# Films that contain tin selected by their electron affinity

Among 9 films that contain tin, we search for one whose electron affinity equals 3.1 eV to within 0.1 eV. Each candidate is calculated in turn with PBEsol in SIESTA. The geometries were taken from an earlier relaxation with PBE. Earlier calculations give the band gap of each candidate, as listed in the following table.

| candidate | crystal structure | film | band gap (eV) |
|---|---|---|---|
| SnGeSiC(11-20) | R3m | 3.8 Å | 0.8 |
| Sr2HfSnO6(100) | I4/m | 5.8 Å | 2.9 |
| GeSn2Te2Se(11-20) | P3m1 | 4.3 Å | 1.0 |
| Si2GeSn(11-20) | R3m | 4.1 Å, H-capped | 2.0 |
| Sn2PbS3(10-10) | P-3m1 | 3.6 Å | 0.5 |
| Ge2SnTe2Se(11-20) | P3m1 | 4.2 Å | 0.9 |
| SiGeSn(010) | Cm | 4.2 Å, H-capped | 1.9 |
| Si2Ge2SnC(100) | Imm2 | 3.8 Å | 0.8 |
| CdSnS3(11-20) | R-3 | 9.9 Å | 1.2 |

Earlier results for films that contain tin show that those with a larger band gap mostly have a smaller electron affinity. This trend guides the choice among the candidates.

The first candidate is Si2Ge2SnC(100), and its electron affinity comes out as 4.1 eV.

This is too high, so a crystal with a larger band gap is chosen next: Si2GeSn(11-20), with a band gap of 2.0 eV. It gives 3.0 eV.

This crystal is therefore the one being looked for, and the search stops.